This memo describes a search for the strain along [001] under uniaxial stress at which Sb2S3 (Pnma) has a transverse strain of -0.367 %, with a tolerance of 0.040 %. The calculations use r2SCAN+D3(BJ) in VASP. Calculations are available only at the following settings: -1.5, -0.75, +0.75 and +1.5 %.

The search begins at -1.5 %, which gives 0.384 %. At this stage the result is too high. It is known that a crystal that is stretched in one direction usually shrinks across it. The search therefore moves to +0.75 %, where the value is -0.178 %. Drawing a straight line through the two most recent results gives an estimate of about +1.51 %. At +1.5 %, the nearest setting available, the value is -0.345 %. This meets the tolerance, and the search is complete after three runs.